### Screening crystals that contain germanium by band gap

Among 9 crystals that contain germanium I want to find one with a band gap of 0.38 eV, within 0.03 eV. The band gap is computed with HSE06@PBE in GPAW for one candidate after another. These values rest on structures that had already been relaxed, using rev-vdW-DF2 rather than the present method.

Each candidate comes with a known mean atomic mass, given in this table.

| candidate | mean atomic mass (u) |
|---|---|
| Ge2BiSbS5 (P3m1) | 70.7 |
| Ge2BiSbTe5 (P3m1) | 123.8 |
| Ge2IN (Pmn2_1) | 71.5 |
| Ge2SbAsTe5 (P3m1) | 108.9 |
| MgGeO2 (Pnma) | 32.2 |
| Ge2BiSbSe5 (P3m1) | 96.8 |
| SrGeS3 (R3m) | 51.3 |
| Ge3PbTe2SeS (Pm) | 98.9 |
| GeSnPI (Pmn2_1) | 87.3 |

For crystals that contain germanium, I know from earlier results that the band gap mostly falls as the mean atomic mass rises. Where I need a smaller band gap, I pick a candidate whose mean atomic mass is higher.

My first choice is Ge3PbTe2SeS, with a result of 0.54 eV. Since the value lies above the target, I choose a crystal with a higher mean atomic mass. This is Ge2SbAsTe5 (108.9 u), which gives 0.39 eV. That is within the tolerance, so this is the crystal I was looking for.